### Finding the thickness of a film with (11-20) faces that gives GaAlN2 (R3m) the wanted mean nearest-neighbour distance

At which thickness of a film with (11-20) faces does the mean nearest-neighbour distance of GaAlN2 (R3m) reach 1.8583 Å, within 0.0010 Å? To answer this, we ran PBEsol calculations in VASP. The available runs cover 4.7, 6.3, 7.8 and 9.4 Å, and nothing in between or beyond.

At 9.4 Å, the first result is 1.8633 Å.

An extreme setting was tried first. The value there is too high. Only one direction is left open. Setting 7.8 Å is run next. It yields 1.8582 Å.

This lands within the tolerance around the target of 1.8583 Å, so no further runs are needed.